## Finding the pressure that sets the mean nearest-neighbour distance of Si2Ge (Imma)

This search finds the pressure for which the mean nearest-neighbour distance of Si2Ge (Imma) equals 2.3596 Å within 0.0020 Å. Calculations: PBEsol, GPAW 26.7.0. The available settings are 0, 1.5, 3, 4.5 and 6 GPa. No other settings can be run.

Starting at 6 GPa yields 2.3246 Å.

Because pressure usually brings the atoms closer together, a result that is too low calls for a move toward 4.5 GPa. That run gives 2.3352 Å.

A straight line through the last two points gives about 1.0 GPa. The nearest available setting is 1.5 GPa. It yields 2.3587 Å.

This is within the tolerance, so the search ends.